# Finding the shear strain between [110] and [001] that gives BaCaTi2O6 (P4/mmm) a target minimum direct gap

At which shear strain between [110] and [001] does the minimum direct gap of BaCaTi2O6 (P4/mmm) come to 1.98 eV, within 0.01 eV? This is determined here with rev-vdW-DF2 calculations carried out in CP2K. The geometries were taken from an earlier relaxation with PBEsol. Only the settings 0, +2.25, +4.5 and +6.75 % are available for the runs.

Starting at 0 %, the calculation returns 2.08 eV.

With the first run at an extreme setting and its value too high, all remaining choices lay on one side. Of these, +2.25 % was taken next. Its result was 2.06 eV.

This moved towards the target without reaching it. Continuing in the same direction, a run at +6.75 % gives 1.89 eV.

By a linear estimate from the two most recent runs, the target lies at about +4.4 %. The calculation at the nearest available setting, +4.5 %, gives 1.98 eV.

The value now agrees with the target of 1.98 eV within the tolerance, and the search is complete after four runs.